## Target formation energy search across crystals of space group R-3

This search covers 12 crystals of space group R-3. The aim is a formation energy of -3.8448 eV/atom, within 0.1000 eV/atom, calculated with vdW-DF-cx in SIESTA 5.4.2, one crystal after another.

For each candidate, the mean nearest-neighbour distance is already known from earlier calculations. The table collects these values.

\begin{tabular}{lr}
\hline
candidate & mean nearest-neighbour distance (Å) \\
\hline
TaSn2BiO6 & 2.128 \\
LiBiO3 & 2.120 \\
La2AlInO6 & 2.040 \\
AsTe3H & 2.393 \\
SbTe3H & 2.419 \\
TlMo6Se8 & 2.589 \\
TlMo6S8 & 2.443 \\
Sr2TaBiO6 & 2.129 \\
TlMo6Te8 & 2.762 \\
LiMo6Se8 & 2.557 \\
LiW6Se8 & 2.572 \\
La2ScAlO6 & 2.034 \\
\hline
\end{tabular}

Earlier results for crystals of space group R-3 show that those with a larger mean nearest-neighbour distance mostly have a higher formation energy. This guides the choice of candidates.

We start with LiW6Se8 and get -0.3806 eV/atom. That is too high, so we move to a crystal with a smaller mean nearest-neighbour distance: La2ScAlO6, at 2.034 Å. It gives -3.7847 eV/atom. This crystal fits -3.8448 eV/atom, so the search closes after two runs.